# AlAs (zinc blende): adjusting pressure to obtain a required minimum direct gap

For AlAs (zinc blende), the question is which pressure yields a minimum direct gap of 3.123 eV, within 0.030 eV. The answer is sought through SCAN calculations performed with VASP. Only the settings 0, 1.5, 3, 4.5 and 6 GPa are accessible to the calculations.

The run at 0 GPa returns 2.545 eV. An extreme setting was used for the first run, and the resulting value fell short of the target. The remaining settings all lie on one side of it. Of these, 1.5 GPa came next and gave 2.705 eV. The straight line through the previous two results meets the target at about 5.4 GPa. Taking the nearest available setting, 6 GPa, the value obtained is 3.133 eV. With this result inside the tolerance, the search stops.